**Selecting a crystal by band gap from crystals of two elements**

Which of 16 crystals of two elements has a band gap of 6.9 eV, within 0.2 eV? We calculate the band gap for one candidate at a time with PBE0 in the unnamed code.

The table below lists the known mean atomic mass for every candidate.

| candidate | structure | mean atomic mass (u) |
|---|---|---|
| AgI | rock salt | 117 |
| CdTe | zinc blende | 120 |
| NaBr | rock salt | 51 |
| SrTe | rock salt | 108 |
| BaTe | rock salt | 132 |
| Mg3Sb2 | P-3m1 | 63 |
| SiF4 | I-43m | 21 |
| ZnS | zinc blende | 49 |
| BN | Fmm2 | 12 |
| MnI2 | CdI2 type | 103 |
| AlAs | wurtzite | 51 |
| KI | NiAs type | 83 |
| ZnTe | zinc blende | 96 |
| LiI | rock salt | 67 |
| InAs | zinc blende | 95 |
| ZnF2 | rutile | 34 |

For crystals of two elements, earlier results indicate that the mean atomic mass and the band gap mostly move in opposite directions. The search therefore picks candidates by their mean atomic mass.

We start with InAs, which gives 0.9 eV. Since the value is too low, the next choice is SiF4, with a lower mean atomic mass of 21 u. The calculation returns 11.1 eV. This is too high, so the next candidate has a higher mean atomic mass: KI, at 83 u. It gives 5.5 eV. A straight line through the last two results puts the target at a mean atomic mass of about 68 u. Of the remaining candidates, LiI comes nearest (67 u) and gives 6.0 eV. A linear estimate from the last two results points to a mean atomic mass near 38 u. The closest remaining candidate is ZnF2, at 34 u, and it yields 6.9 eV. This crystal is the one the search looks for, so the search ends here.